**Finding the pressure for a set band gap in ZnTe (zinc blende)**

Runs with PBE+U in VASP determine the pressure at which ZnTe (zinc blende) has a band gap of 1.478 eV, within 0.010 eV. Runs are possible at 0, 0.5, 1, 1.5 and 2 GPa only.

The search begins at 0 GPa, which yields 1.323 eV. The first result, from a setting at the end of the range, lies below the target. The remaining settings all lie on one side, and the search picks 1 GPa from them. This run returns 1.432 eV.

A straight line through the last two runs reaches the target at about 1.42 GPa. The nearest available setting is 1.5 GPa, and it gives 1.484 eV. The value falls within the tolerance of the target, which ends the search.

The following table gives all runs in the order in which they were made.

| pressure (GPa) | band gap (eV) |
|---|---|
| 0 | 1.323 |
| 1 | 1.432 |
| 1.5 | 1.484 |